Target: a minimum optical phonon frequency of 123 cm⁻¹ for Co3IrSi4 (R3), within 1 cm⁻¹. Setting: strain along [0001] under uniaxial stress. Method: SevenNet-0 in SevenNet 0.13.0. The available settings are limited to -1, 0, +1 and +2 %.

First up is +2 %, giving 108 cm⁻¹. Run one used an extreme setting, and its value was too low. That leaves settings on one side only, and 0 % comes next, giving 119 cm⁻¹. The last two runs, joined by a straight line, suggest about −0.7 %. At −1 %, the nearest setting on offer, the result is 124 cm⁻¹. This result is within tolerance, and the search is done.

The table below lists every run described above, in the order in which it was made.

| strain (%) | min. optical phonon at Γ (cm⁻¹) |
|---|---|
| 2 | 108 |
| 0 | 119 |
| −1 | 124 |